This part of the work searches over share of Ta replaced by W for TaC (rock salt) until its mean nearest-neighbour distance matches 2.183 Å to within 0.002 Å, using r2SCAN calculations in the unnamed plane-wave code. Only 0, 25, 50, 75 and 100 % are open to us as settings for the runs.

The first run, at 0 %, gives 2.231 Å. A value that is too high from the very end of the range narrows things down to one side. Our next run therefore used 50 %, and it returned 2.206 Å.

A linear estimate from the last two runs points to about 96 %. The nearest available setting is 100 %, and it gives 2.183 Å. With that inside the tolerance, we can stop. The search used three runs altogether.